### A search of crystals of space group Pmm2 that contain arsenic for a specified Debye temperature

Among 15 crystals of space group Pmm2 that contain arsenic, one is sought whose Debye temperature equals 213.01 K within 7.00 K. The candidates are calculated one after the other with MACE-MPA-0 in MACE 0.3.16.

Earlier calculations give the following values of mean nearest-neighbour distance for the candidates.

\begin{tabular}{lr}
\hline
candidate & mean nearest-neighbour distance (Å) \\
\hline
GaB3SbAs3 & 2.186 \\
In4SbAs2P & 2.653 \\
Al3BSb2As2 & 2.441 \\
Ca2Ag2SbAs & 2.819 \\
AlGa3Bi3As & 2.676 \\
Nb2AsP & 2.556 \\
Al3SbAsP & 2.443 \\
Ga3InSbAs2P & 2.479 \\
Ga2In2SbAsP2 & 2.515 \\
Al4As3P & 2.431 \\
Ga2In2SbAs2P & 2.534 \\
Al4SbAs2P & 2.469 \\
Al3In3AsP5 & 2.446 \\
Al3Ga3As5N & 2.375 \\
Al2GaIn3Sb3As3 & 2.610 \\
\hline
\end{tabular}

The choice is guided by earlier results for crystals of space group Pmm2 that contain arsenic: where the mean nearest-neighbour distance is larger, the Debye temperature mostly takes a smaller value.

For Ga2In2SbAsP2, the first candidate, the calculation gives 258.36 K.

As the value exceeds the target, the next candidate should have a larger mean nearest-neighbour distance. This is Al2GaIn3Sb3As3, at 2.610 Å, which gives 228.73 K.

A straight line through the last two results puts the target at a mean nearest-neighbour distance of about 2.660 Å. Of the crystals left, In4SbAs2P comes nearest, with 2.653 Å. It gives 210.98 K.

The search is thus complete: this crystal meets the requirement within the tolerance.